At which pressure does the lattice parameter a of Ni6Cu2PdSn3 (P-3m1) come to 4.180 Å, within 0.002 Å? Calculations with PBEsol in SIESTA 5.4.2 are used to answer this. Calculations are available only at the following settings: 0, 1.5, 3, 4.5 and 6 GPa.

Starting at 3 GPa, the result is 4.171 Å.

Because pressure usually shortens the lattice parameters, a value that is too low points the search towards 1.5 GPa, where the result is 4.181 Å.

This is within the tolerance, and the search ends after two runs.